At which share of Te replaced by Se does the lattice parameter c of Cd3HgTe3S (R3m) come to 10.60 Å, within 0.02 Å? We find out with PBEsol in the unnamed plane-wave code. We restrict the search to the settings we can compute, which are 0, 33.3, 66.7 and 100 %.

We begin with 0 %. This gives 10.90 Å. The first run used a setting at one end of the range and gave a value that is too high. Only settings on one side remain. The next run therefore uses 66.7 %, which gives 10.61 Å. This lies within the tolerance of the target, so the search ends.